# Finding a crystal with a wanted density of states near the Fermi level among crystals that contain tungsten

Which of these 10 crystals that contain tungsten reaches a density of states near the Fermi level of 0.499 states/eV per atom, to within 0.030 states/eV per atom? To find out, we run r2SCAN-L calculations in VASP, one crystal after another. For reference, the candidates and their mean nearest-neighbour distances from earlier calculations are:

<table>
<tr><th>candidate</th><th>mean nearest-neighbour distance (Å)</th></tr>
<tr><td>WN (WC type)</td><td>2.204</td></tr>
<tr><td>ScWO4 (Cmmm)</td><td>1.982</td></tr>
<tr><td>Ti2CuW (P4/mmm)</td><td>2.706</td></tr>
<tr><td>Ta2AlW (P4_2/mmc)</td><td>2.627</td></tr>
<tr><td>AlWS4 (Cmmm)</td><td>2.352</td></tr>
<tr><td>HfW2N (Cmmm)</td><td>2.159</td></tr>
<tr><td>NbW (Cmmm)</td><td>2.799</td></tr>
<tr><td>AlWMo2 (P4_2/mmc)</td><td>2.553</td></tr>
<tr><td>NbWSi2C4 (P3m1)</td><td>1.940</td></tr>
<tr><td>LaWO4 (Cmmm)</td><td>2.035</td></tr>
</table>

The search draws on a trend seen in earlier results for crystals that contain tungsten: a larger mean nearest-neighbour distance mostly comes with a higher density of states near the Fermi level.

We start with NbWSi2C4, which gives 0.342 states/eV per atom.

That is too low, so we move to a crystal with a larger mean nearest-neighbour distance: HfW2N, at 2.159 Å. It gives 0.693 states/eV per atom.

A straight line through the last two results puts the target at a mean nearest-neighbour distance of about 2.038 Å. Of the candidates left, LaWO4 comes nearest with 2.035 Å, and it gives 0.419 states/eV per atom.

The search ends here without a match. Based on the results so far and the rule that guided the search, the wanted crystal should have a mean nearest-neighbour distance between 2.035 Å and 2.159 Å, but none of the untried candidates falls in that range. The closest result came from LaWO4, at 0.419 states/eV per atom.